# Finding the pressure that gives Na3ScI6 (Fm-3m) a chosen lattice parameter a

At which pressure does the lattice parameter a of Na3ScI6 (Fm-3m) reach 11.61 Å, within 0.05 Å? PBE calculations in Quantum ESPRESSO answer this. Only 0, 1.5, 3, 4.5 and 6 GPa are available as settings for the runs.

At 6 GPa, the first calculation yields 11.03 Å. We know that pressure usually shortens the lattice parameters. With the current value too low, this points to 4.5 GPa, which yields 11.18 Å. The last two runs, joined by a straight line, reach the target near 0.2 GPa. The run at 0 GPa, the nearest setting, returns 11.93 Å. A linear estimate puts the target at about 1.9 GPa. The closest available setting is 1.5 GPa, which yields 11.59 Å. This meets the target: at 1.5 GPa, the value is 11.59 Å, close enough to 11.61 Å after four runs.